Calculations with r2SCAN+D3(BJ) in the unnamed code are used to identify which of 10 crystals that contain tin has a volume per atom of 14.52 Å³, within 0.40 Å³. The candidates are treated one at a time.

The table below lists the candidates together with their mean atomic masses, which are already known.

| candidate | structure | mean atomic mass (u) |
|---|---|---|
| Sn2SeS3 | Cm | 68.76 |
| CaCdCu2Sn4O8 | I4mm | 55.15 |
| Ti2Sn | P6_3/mmc | 71.48 |
| ReSnS4 | P-6m2 | 72.19 |
| Sn4Se5S3 | Cm | 80.49 |
| MgZnSn2O4 | P4/nmm | 48.89 |
| Cd2SiSnO6 | R3 | 46.76 |
| Sn6As3P | R-3m | 96.80 |
| PtSn2Se2S4 | C2/m | 79.85 |
| Cu2ZnSnSe4 | I-4 | 78.38 |

Earlier results for crystals that contain tin show that those with a higher mean atomic mass mostly have a larger volume per atom. This guides the choice of candidates.

For PtSn2Se2S4, the first candidate, the calculated volume per atom is 22.81 Å³.

Since the value is too high, a candidate with a lower mean atomic mass follows, namely CaCdCu2Sn4O8 with 55.15 u. The calculation gives 14.51 Å³.

The search is complete, since this crystal meets the target, 14.52 Å³.